Among 13 crystals that contain platinum, the task is to identify a crystal whose band gap equals 1.3 eV within 0.2 eV. Each candidate in turn is calculated with G0W0@PBE in VASP 6.6.1. The crystal structures used here had been relaxed beforehand with r2SCAN. The known values of the mean atomic mass for the candidates are collected in the following table.

| candidate | mean atomic mass (u) |
|---|---|
| Rb2PtC2 (P-3m1) | 78.01 |
| Rb2Pt3Se4 (Fmmm) | 119.12 |
| PtRu (P4/mmm) | 148.07 |
| Ti2NiPtGe2 (P-4m2) | 82.46 |
| Hf2NiPtGe2 (P-4m2) | 126.00 |
| Cs2PtC2 (P-3m1) | 96.98 |
| Cs2PtCl6 (Fm-3m) | 74.84 |
| Cs2PtF6 (P-3m1) | 63.88 |
| Rb2Pt3Se2S2 (Fmm2) | 108.69 |
| YPtSb (half-Heusler) | 135.25 |
| TiPtGe (half-Heusler) | 105.19 |
| Rb2Pt3S4 (Fmmm) | 98.27 |
| PtS (P4_2/mmc) | 113.57 |

Earlier results for crystals that contain platinum indicate that a higher mean atomic mass mostly goes together with a smaller band gap. The choice of candidates was based on this.

For Cs2PtC2, the first candidate, the band gap is 1.7 eV. This is too high, so a crystal with a higher mean atomic mass is tried next: TiPtGe, whose mean atomic mass is 105.19 u. It gives 1.3 eV. The result agrees with the target of 1.3 eV within the tolerance, and the search among the crystals ends here.